At which pressure does Co4PdPt3 (Pmmm) reach a mean nearest-neighbour distance of 2.589 Å, within 0.004 Å? I worked this out with PET-OMat-S calculations in UPET 0.3.1. The setup allows runs at 0, 4, 8, 12 and 16 GPa, but not at any other setting.

The first run, at 0 GPa, gave 2.653 Å. With the current value too high, and given that pressure usually brings the atoms closer together, the sensible next step was 4 GPa. It produced 2.607 Å. Right direction, not far enough. Going on to 8 GPa gave 2.591 Å. Since that falls inside the tolerance, no further runs were needed. In total it took three runs.